The aim was a minimum direct gap of 0.546 eV for CdSnO3 (R32), within 0.010 eV, by varying the biaxial strain in the (11-20) plane. Calculations used PBE in SIESTA. Only -3, -1.5, 0, +1.5 and +3 % are available as settings for the runs.

The first run, at +1.5 %, gives 0.441 eV.

The value is too low, and one run does not show which way to go. A run at −1.5 % gives 0.582 eV.

The results at −1.5 % and +1.5 % bracket the target. A run at 0 %, between them, gives 0.550 eV.

This is within the tolerance, and the search ends.